The question here is which share of Ge replaced by Si gives Ge3Sn3N8 (Imm2) a density of 6.9 g/cm³, within 0.1 g/cm³. It is answered by a series of SevenNet-l3i5+D3(BJ) calculations in SevenNet. Calculations are available only at the settings 0, 33.3, 66.7 and 100 %.

The first run, at 33.3 %, gives 6.6 g/cm³. This is too low. A single run does not show which way the setting should move, so a second run is made at 66.7 %. It gives 6.3 g/cm³. Since the previous step led away from the target, the next setting, 0 %, lies on the opposite side. The result is 6.9 g/cm³. That result is within the tolerance, and the search is complete after three runs.